**Pressure needed to reach a target volume per atom in ZnS (P6_3mc)**

At which pressure does the volume per atom of ZnS (P6_3mc) reach 18.80 Å³, within 0.06 Å³? This is answered here by calculations with Stillinger-Weber in LAMMPS. Keep in mind that runs exist only for 0, 2, 4, 6 and 8 GPa, so the answer must be one of these settings.

At 0 GPa, the starting point, the result is 19.74 Å³.

The value so far is too high. Since pressure lowers the volume per atom, the next setting to try is 2 GPa, which gives 19.32 Å³.

A linear estimate from the last two results puts the target near 4.5 GPa. We run the closest available setting, 4 GPa, and obtain 19.00 Å³.

From the last two runs, a linear estimate places the target at roughly 5.2 GPa. The next run is at 6 GPa, the closest available setting, and yields 18.76 Å³.

This meets the target within the tolerance, and the search stops after four runs.